# Screening crystals of space group Fmmm for a chosen density

The search covers 13 crystals of space group Fmmm, with a density of 10.484 g/cm³, within 0.200 g/cm³, as the aim. One candidate at a time is calculated with r2SCAN+SOC in the unnamed code.

Each candidate's mean atomic mass, known beforehand, is given below.

```
candidate  mean atomic mass (u)
InRu2Pb3                  156.4
W2MoSi6                    70.2
HfMoSi                    100.8
TaNbSi                    100.6
TiMoSi                     57.3
NbW2Si6                    69.9
ZrTaSi                    100.1
TaMoSi                    101.7
TaW2Si6                    79.7
HfTaSi                    129.2
TaW2                      182.9
ZrMoSi                     71.8
In3Ru2Pb                  125.6
```

In crystals of space group Fmmm, as earlier results show, the density mostly rises with the mean atomic mass, being higher where the mean atomic mass is higher, and the choice follows this. For HfTaSi, the first candidate, the density comes out as 12.598 g/cm³. Since the result is too high, TaMoSi is taken next, with its lower mean atomic mass of 101.7 u. It gives 11.102 g/cm³. Drawn through the last two results, a straight line meets the target at a mean atomic mass of about 90.3 u. Nearest among those left is ZrTaSi, at 100.1 u. It yields 9.563 g/cm³. This result is too low, so a crystal with a higher mean atomic mass is taken next: HfMoSi, with a mean atomic mass of 100.8 u. It gives 10.401 g/cm³. This is the crystal in question, and no further candidates need be examined.